We ask at which pressure the change in volume per atom of Na3CuI4 (R-3m) reaches -2.490 %, within 0.300 %. We answer this with MACE-MPA-0 calculations in MACE. Calculations are available only at 0.5, 1, 1.5 and 2 GPa.

The initial setting is 2 GPa. It yields -7.873 %. A value that is too low results from the first, extreme setting. Only the settings on one side stay in play. 1.5 GPa follows and gives -6.220 %.

We draw a straight line through the last two results. It reaches the target at about 0.37 GPa. At 0.5 GPa, the nearest option, we obtain -2.349 %. This agrees with the target within the tolerance, and the search ends.